Target: a maximum zone-centre phonon frequency without LO shift of 825.28 cm⁻¹ for TiO2 (rutile), give or take 3.00 cm⁻¹. The setting to find is the biaxial strain in the (001) plane. Calculations are done with Buckingham in LAMMPS. The available settings are 0, +0.75, +1.5 and +2.25 %. There are no runs at any other setting.

Starting point: 0 %, which gives 869.75 cm⁻¹.

We started at one end of the settings and landed too high. So the search continues on the only side left, with +0.75 %, giving 848.12 cm⁻¹.

A straight line through the last two runs reaches the target at about +1.54 %. The nearest available setting is +1.5 %, which gives 827.24 cm⁻¹.

Inside the tolerance. The search finishes after three runs.